### Protocol: finding a chosen electron affinity within a set of films with (11-20) faces

Which of 11 films with (11-20) faces has an electron affinity of 3.009 eV, within 0.060 eV? The electron affinity is calculated for one candidate at a time with r2SCAN in VASP 6.6.1.

The table below summarises the band gap for each candidate, taken from earlier calculations.

| candidate | crystal structure | film | band gap (eV) |
|---|---|---|---|
| GeSnSeS(11-20) | R3m | 6.0 Å | 0.9 |
| La2SO2(11-20) | P-3m1 | 6.0 Å | 2.7 |
| NaBeAs(11-20) | P6_3/mmc | 5.7 Å | 1.6 |
| CaCd2P2(11-20) | P-3m1 | 8.5 Å | 1.1 |
| AlInP2(11-20) | R3m | 6.0 Å | 0.9 |
| NaYS2(11-20) | R-3m | 9.8 Å | 2.2 |
| In5Sb3As2(11-20) | R3m | 4.5 Å | 1.5 |
| GaBN2(11-20) | P3m1 | 7.2 Å | 2.4 |
| MgHfIn2O6(11-20) | P-3m1 | 7.0 Å | 2.3 |
| ZnCdSeS(11-20) | R3m | 10.0 Å | 2.0 |
| AlSb(11-20) | wurtzite | 13.0 Å | 1.3 |

A guide for the search comes from earlier results for films with (11-20) faces. Within this group, a larger band gap mostly goes with a smaller electron affinity. The first candidate is La2SO2(11-20), with an electron affinity of 1.465 eV. The value is too low. We move to a smaller band gap and take NaBeAs(11-20) (1.6 eV), which gives 3.032 eV. The deviation is within the tolerance. The crystal sought has therefore been found after two runs.